## Pressure and the minimum direct gap of SrTiO3 (cubic perovskite)

The search described here concerns the pressure at which the minimum direct gap of SrTiO3 (cubic perovskite) attains 4.289 eV, allowing a deviation of 0.004 eV. It relies on calculations with GLLB-SC, run in GPAW. Prior to these calculations, the structures were relaxed with PBEsol. The set of permitted settings comprises 0, 2, 4 and 6 GPa and nothing beyond these.

The first run, at 0 GPa, gives 4.234 eV. Because the initial run employed an extreme setting and its result fell short of the target, the search can continue in one direction only. The setting 4 GPa is taken next and yields 4.289 eV. The result is therefore close enough to the target of 4.289 eV, and the search ends after two runs.